Among 11 crystals of three elements, I looked for one with a minimum optical phonon frequency of 125.6 cm⁻¹, within 4.0 cm⁻¹, calculating one at a time with PBEsol in GPAW 26.7.0.

The table below collects the volume per atom of the candidates from earlier calculations.

```
candidate	volume per atom (Å³)
Ba2ZnN2 (I4/mmm)	21.98
Rb4HgP2 (R-3m)	38.95
Cd2HgS3 (I-4m2)	24.94
Ti3AuC (Pm-3m)	14.17
Al3Bi2As (P3m1)	28.76
CdGeAs2 (I-42d)	24.99
NaBS2 (P2_1/c)	24.90
MgZnSe2 (P3m1)	24.25
LuAlAu (half-Heusler)	22.19
AlAg2Pd (F-43m)	15.50
ScAuSe2 (P3m1)	24.57
```

To choose, I relied on what earlier results show for crystals of three elements: where the volume per atom is larger, the minimum optical phonon frequency is mostly lower.

First up was MgZnSe2, with a result of 50.6 cm⁻¹. Too low, so I picked Ti3AuC, whose volume per atom of 14.17 Å³ is smaller. Its result was 127.7 cm⁻¹. That matches the target of 125.6 cm⁻¹, so the search among the crystals ended here after two runs.